Calculations with PBEsol in VASP are used to determine the pressure at which MoB (I4_1/amd) reaches a volume per atom of 10.182 Å³, allowing a deviation of 0.009 Å³. Calculations are available only at 0, 2, 4 and 6 GPa, so the answer can be given only in terms of these settings.

A first calculation at 2 GPa gives a value of 10.115 Å³. It is established that pressure lowers the volume per atom. As the value found up to this point is too low, the search continued at 0 GPa, where the calculation gave 10.176 Å³. No further calculation is required, as this result already lies within the tolerance.